**Target band gap in crystals that contain nitrogen: a candidate search**

The search is for a crystal among 12 crystals that contain nitrogen whose band gap is 2.16 eV within 0.09 eV. Calculations with PBE+D3(BJ) in CP2K are done for one candidate at a time. Geometries were taken from a previous relaxation with PBE.

For each candidate, the mean atomic mass is already available:

| candidate | structure | mean atomic mass (u) |
|---|---|---|
| AlGa2N3 | Imm2 | 35 |
| Cs2Zn3SeN2 | P6/mmm | 71 |
| Ga2AsN | P3m1 | 57 |
| KSbN2O8 | R-3 | 26 |
| Ga2In2SbN3 | Pm | 67 |
| ZnGeN2 | Pna2_1 | 42 |
| BaZnNF | P4/nmm | 59 |
| Al2Ga6P7N | Pm | 44 |
| AlGa2N3 | Cc | 35 |
| AlCu2IN2 | I-4m2 | 51 |
| Ga5AsN4 | Cm | 48 |
| AlB2N3 | Imm2 | 15 |

For crystals that contain nitrogen, earlier results show that a higher mean atomic mass mostly goes with a smaller band gap. This was used to guide the choice.

A first calculation for Al2Ga6P7N yields 0.74 eV. As the result is below the target, KSbN2O8 was chosen next for its lower mean atomic mass (26 u). This gives 2.18 eV. The search therefore stops here, since this is the crystal that was sought.